Among 9 crystals of space group I4/mmm that contain silver, the aim was to find one with a volume per atom of 17.214 Å³ within 0.300 Å³. The volume per atom was calculated for one candidate at a time with LDA in Quantum ESPRESSO. For all candidates, the mean atomic mass had been determined previously. The values are listed below.

| candidate | mean atomic mass (u) |
|---|---|
| YAg2 | 101.55 |
| ScAg2 | 86.90 |
| Ti2Ag | 67.87 |
| SrAg2Si2 | 71.91 |
| La2Ti3Ag2O10 | 46.89 |
| La2Hf3Ag2O10 | 69.94 |
| La2Zr3Ag2O10 | 54.54 |
| KAg2BN2 | 48.94 |
| La2Ag2Ge3O10 | 51.26 |

Earlier results for crystals of space group I4/mmm that contain silver had shown a tendency for those with a higher mean atomic mass to have a larger volume per atom as well, and the search made use of this.

The search began with KAg2BN2, which gave 13.968 Å³. As the last result was too low, the search moved to a higher mean atomic mass and took La2Hf3Ag2O10 (69.94 u), giving 13.526 Å³. For La2Hf3Ag2O10, the value moved away from the target in spite of the rule of thumb. Other factors besides the mean atomic mass evidently played a role, and further candidates were calculated. Since the value fell short of the target, the next candidate had a higher mean atomic mass. This was YAg2 (101.55 u), which gave 19.756 Å³. The straight line through the previous two results reached the target at a mean atomic mass of about 88.65 u. Among those left, ScAg2 was nearest, at 86.90 u, and its result was 17.347 Å³. This crystal met the requirement, and the search ended after four runs.